Our task is to find, among 11 crystals of four elements, a crystal whose formation energy is -0.524 eV/atom, within 0.070 eV/atom. Each candidate is calculated in turn with LDA, using SIESTA.

Earlier calculations have already provided the volume per atom for all candidates. They are collected in the following table.

| candidate | volume per atom (Å³) |
|---|---|
| Li2H2SeO (Pm) | 11.39 |
| ScGe3BiTe6 (R3m) | 28.29 |
| Na3Al3Ga2N6 (P-6) | 11.88 |
| Al3PtRhIr (P4mm) | 13.42 |
| Ga4Sb2AsP (P3m1) | 24.59 |
| Ga2InSbAs2 (P3m1) | 26.11 |
| Zn5Te2SeS2 (R3m) | 22.38 |
| TaPb2BiO6 (Fm-3m) | 15.11 |
| TaNb3Sb2As2 (Pmm2) | 18.80 |
| YGa2InO6 (R3) | 10.97 |
| Ti2TeSeS2 (P3m1) | 20.69 |

For crystals of four elements, earlier results suggest that volume per atom and formation energy mostly rise together. A candidate with a larger volume per atom is therefore likely to have a higher formation energy, and we choose accordingly.

1. First we calculate Ga2InSbAs2 and find -0.155 eV/atom.
2. The value lies above the target. Moving to a smaller volume per atom, we calculate Zn5Te2SeS2, whose volume per atom is 22.38 Å³, and get -0.541 eV/atom.

This value is within the tolerance, so this crystal is the one we wanted.